**Among crystals of three elements, a crystal with the right minimum direct gap**

Calculations with SG4 in VASP, one candidate at a time, are used to find which of 11 crystals of three elements has a minimum direct gap of 3.60 eV, allowing 0.10 eV.

Earlier calculations already provide the mean nearest-neighbour distance of each candidate, listed in the table below.

| candidate | mean nearest-neighbour distance (Å) |
|---|---|
| LaTaO4 (Cmc2_1) | 2.021 |
| LuIn3C3 (P6_3/mmc) | 2.289 |
| SrGeO3 (cubic perovskite) | 2.061 |
| MgHfN2 (I4_1/amd) | 2.183 |
| ScCuSe2 (I-42d) | 2.446 |
| AlAgO2 (R-3m) | 1.961 |
| Cu2SiS3 (Cmc2_1) | 2.163 |
| SrSiO3 (cubic perovskite) | 1.979 |
| AlCuTe2 (Pmn2_1) | 2.543 |
| SrSnO3 (cubic perovskite) | 2.201 |
| B2SbAs (R3m) | 2.109 |

Among crystals of three elements, the mean nearest-neighbour distance and the minimum direct gap tend to move in opposite directions in earlier results, so a larger mean nearest-neighbour distance points to a smaller minimum direct gap. This helps decide where to look. For AlCuTe2, the first crystal tried, the result is 0.29 eV. The result falls short, which calls for a crystal with a smaller mean nearest-neighbour distance. The choice falls on LaTaO4, at 2.021 Å, and the calculation gives 3.43 eV. A linear estimate places the target at a mean nearest-neighbour distance of around 1.993 Å, so the next candidate is SrSiO3, whose mean nearest-neighbour distance is 1.979 Å. It gives 3.59 eV. The search ends with SrSiO3, which gives 3.59 eV, close enough to 3.60 eV, after three runs in all.